Finding a crystal with a given change in volume per atom among point defects in crystals that contain phosphorus

The search covers 10 point defects in crystals that contain phosphorus. The goal is a change in volume per atom within 0.1 % of 1.4 %, computed with PBE in VASP for one candidate after another. Known distances to the site's neighbours from earlier calculations, one per candidate:

```
candidate  crystal structure                                                              defect  mean distance to neighbours (Å)
Na3P                P6_3/mmc                                          Sb-doped, cell of 24 atoms                             3.19
MoP                  WC type  Sb-doped, +2% biaxial strain in the (0001) plane, cell of 36 atoms                             2.63
Mg2PCl                   R3m                                          Te-doped, cell of 28 atoms                             2.82
CdSnP2                   R3m                                          Bi-doped, cell of 28 atoms                             2.79
Al2GaInP4                 Cm                                                            12.5% Si                             2.32
GaIn2As2P               P3m1                                          Si-doped, cell of 24 atoms                             2.40
Ga3InP4                P-43m                                                            12.5% Si                             2.45
Na3PSe4              P-42_1c                                          Sb-doped, cell of 32 atoms                             2.51
Ga4As3P                 Amm2                                          Se-doped, cell of 32 atoms                             2.60
GaIn3P4                  R3m                                          Si-doped, cell of 32 atoms                             2.37
```

The choice follows a trend from earlier results for point defects in crystals that contain phosphorus: where the distance to the site's neighbours is larger, the change in volume per atom is mostly larger as well. The first candidate is Sb-doped Na3P, with a change in volume per atom of 4.4 %. To bring the value down, the next choice has a smaller distance to the site's neighbours: Bi-doped CdSnP2, with 2.79 Å, giving 1.2 %. A straight line through the two latest results reaches the target at a distance to the site's neighbours near 2.81 Å. Te-doped Mg2PCl has the closest distance to the site's neighbours of the remaining crystals, 2.82 Å, and yields 3.2 %. The search is complete without a hit. Its guiding rule, applied to the results, places the distance to the site's neighbours of the wanted crystal between 2.79 Å and 2.82 Å. All untried candidates fall outside this window. The closest value, 1.2 %, was found for Bi-doped CdSnP2.